Using PBE in the unnamed plane-wave code, we calculate the net spin moment per atom of 9 films with (001) faces in sequence until one reaches 1.3 μB within 0.1 μB. Below, each candidate is given with its density of states near the Fermi level from prior calculations.

```
candidate         crystal structure                    film  DOS within 0.2 eV of the Fermi level (states/eV per atom)
Cr3Te4(001)                    C2/m                   6.1 Å                                                      0.828
GaMo4S8(001)                  F-43m                  14.7 Å                                                      0.435
Mn2SiGe(001)                   P2_1                  13.8 Å                                                      0.723
Fe5Ni7Cu2(001)                    –  9 Å, Cu at the surface                                                      1.030
HfFe2Ni2As2(001)                  –  8 Å, Fe at the surface                                                      1.012
VO2(001)                       C2/m                  12.3 Å                                                      0.450
FeNi2(001)                   I4/mmm                  10.6 Å                                                      0.910
MnFeGe2(001)                   P2_1                  14.1 Å                                                      0.640
Fe2TeO6(001)               P4_2/mnm                   4.5 Å                                                      0.324
```

For films with (001) faces, a larger net spin moment per atom has mostly been found together with a higher density of states near the Fermi level, and the selection relies on this.

1. Starting with GaMo4S8(001), we obtain a net spin moment per atom of 0.1 μB.
2. Since the value lies below the target, we choose Fe5Ni7Cu2(001), a crystal with a higher density of states near the Fermi level (1.030 states/eV per atom). It returns 1.3 μB.

With the target of 1.3 μB met, this crystal is the one sought, found after two runs.